Question: which of 8 crystals of three elements has a density of 2.74 g/cm³, within 0.20 g/cm³? The density is calculated one candidate at a time with revPBE in Quantum ESPRESSO.

Each candidate's mean atomic mass is known in advance, as follows:

```
candidate  structure  mean atomic mass (u)
SrRh2P2       I4/mmm                  71.1
HgGeO3          R-3c                  64.2
Hf3P2S3        P-62m                  86.7
LiInTe2        I-42d                  94.2
Mg2SeS          P3m1                  39.9
GeSn2C         P-4m2                  80.5
Si2GeC         P-4m2                  35.2
SiGeO4           I-4                  27.5
```

The choice of candidates follows a trend seen earlier for crystals of three elements. Those with a higher mean atomic mass mostly have a higher density.

LiInTe2 is calculated first and gives 4.46 g/cm³.

Too high. SrRh2P2, whose mean atomic mass is 71.1 u, is lower in mean atomic mass and gives 6.19 g/cm³.

The result for SrRh2P2 moved away from the target, against the rule of thumb. Mean atomic mass is not all that counts. The search continues. To bring the value down, Si2GeC is chosen for its lower mean atomic mass (35.2 u). Result: 3.79 g/cm³.

The result is too high. Moving to a lower mean atomic mass, SiGeO4 at 27.5 u gives 2.79 g/cm³.

The result is close enough to 2.74 g/cm³, and the search ends with this crystal.